### Film height of NbWS4 (single layer) as a function of biaxial strain in its plane

At which biaxial strain in its plane does the film height of NbWS4 (single layer) reach 3.089 Å, within 0.005 Å? This is determined by calculations with LDA in SIESTA. No settings other than 0, +1, +2 and +4 % were considered in the calculations.

The value obtained in the first run, at 0 %, is 3.135 Å. A value that was too high was obtained in the first run, which used one of the two extreme settings. The remaining candidates all lay on one side, and +1 % was taken next. The result was 3.110 Å. By a linear estimate from the last two runs, the target lies at about +1.8 %. The run is made at the nearest available setting, +2 %, and gives 3.086 Å. The search ends at +2 %, where 3.086 Å meets the target. Three runs were needed.

All runs described above are listed in the table below, in the order in which they were carried out.

| strain (%) | height (Å) |
|---|---|
| 0 | 3.135 |
| 1 | 3.110 |
| 2 | 3.086 |